Our question is simple to state: what biaxial strain in the (0001) plane brings the electronic permittivity of Cs2O (R-3m) to 4.459, to within 0.010? Calculations with PBEsol in Quantum ESPRESSO 7.5 will tell us. Runs are available at -1.5, 0, +1.5 and +3 % and at no other settings.

The first run, at -1.5 %, gives 4.662. The value from the first run, made at the end of the range, is too high. The remaining settings all lie on one side, so +1.5 % comes next. It yields 4.525. A linear estimate from the last two runs points to about +2.9 %. The nearest setting available is +3 %, and there the result is 4.454. That is within the tolerance, and no further runs are needed.